**Search over biaxial strain in the (010) plane for a target mean nearest-neighbour distance in GaAlN2 (Cm)**

For GaAlN2 (Cm), the biaxial strain in the (010) plane was sought at which the mean nearest-neighbour distance equalled 1.9294 Å to within 0.0010 Å. All runs used CHGNet 0.3.0 in the chgnet package. The calculations could be set up at -2, -1, 0, +1 and +2 % and at no other settings.

Run one was done at 0 % and gave 1.9184 Å. The last result was too low. The next setting, +1 %, was chosen on the side indicated by the fact that stretching a crystal usually moves its atoms apart. It gave 1.9240 Å. A straight-line estimate through the last two results gave roughly +2.0 %. Rounded to the nearest available setting, +2 %, this yielded 1.9297 Å. That value lay within the tolerance, and the search was closed.